To find which of 10 crystals of space group Cmmm has a net spin moment per atom of 0.88 μB within 0.05 μB, I calculated the candidates one by one using GPAW 26.7.0 at the LDA level. The volume per atom of each candidate is known from earlier calculations and is listed in the following table.

| candidate | volume per atom (Å³) |
|---|---|
| VMnO4 | 9.035 |
| MnMo | 12.812 |
| VFeO4 | 8.856 |
| CoRh | 12.226 |
| CrPt5 | 14.222 |
| CoPt3O6 | 10.571 |
| Mn2FePd3 | 13.231 |
| CrCu5 | 11.388 |
| FeRh | 12.487 |
| VCrO4 | 9.204 |

For crystals of space group Cmmm, earlier results indicate that the net spin moment per atom is mostly larger where the volume per atom is larger. I chose the candidates accordingly.

A first calculation for VFeO4 gave 0.24 μB.

With the result too low, a larger volume per atom was called for, and CrCu5 (11.388 Å³) came next, giving 0.58 μB.

From the last two results, a linear estimate pointed to a volume per atom of about 13.622 Å³. Among the remaining candidates, Mn2FePd3 was closest, with 13.231 Å³, and its result was 1.77 μB.

A straight line through the last two results put the target at a volume per atom of about 11.853 Å³. Of the remaining candidates, CoRh came nearest (12.226 Å³) and gave 1.05 μB.

I found no crystal that meets the target of 0.88 μB. Judging by the values obtained and by the rule used to choose candidates, the sought crystal would have a volume per atom from 11.388 Å³ to 12.226 Å³. None of the candidates not yet computed lies in this interval. Of those computed, CoRh came closest, with 1.05 μB.